The aim is to find, among 15 crystals of space group Cmm2, a crystal whose volume per atom comes to 12.9 Å³ within 0.5 Å³. The volume per atom of one candidate at a time is calculated with GFN1-xTB in tblite.

The following table lists the candidates together with their mean atomic masses, which were available beforehand.

| candidate | mean atomic mass (u) |
|---|---|
| Si3Ge2SnC2 | 46.5 |
| Si21Ge2Sn | 35.6 |
| Si7Sn | 39.4 |
| Si3Ge2C3 | 33.2 |
| Al2Ga2SbAs3 | 67.5 |
| Al2In2AsP3 | 56.4 |
| Si5GeSn2 | 56.3 |
| AlGa3As2P2 | 56.0 |
| Ga2In2AsP3 | 67.1 |
| B2AsN | 27.6 |
| Si5Sn3 | 62.1 |
| Si5Sn2Pb | 73.1 |
| ZrHfTi2S8 | 51.8 |
| B2PN | 16.7 |
| B7SbN8 | 19.3 |

The choice of candidates followed a trend seen in earlier results for crystals of space group Cmm2, where a higher mean atomic mass mostly comes with a larger volume per atom.

The search begins with Al2Ga2SbAs3, and the calculation gives 23.9 Å³.

Since the value lies above the target, the search moves to a lower mean atomic mass and takes Si3Ge2C3 (33.2 u), which yields 14.3 Å³.

Drawing a straight line through the two most recent results places the target near a mean atomic mass of 28.2 u. The nearest remaining candidate is B2AsN (27.6 u), which yields 13.3 Å³.

With this the search ended, since this crystal meets the target of 12.9 Å³, after three runs in total.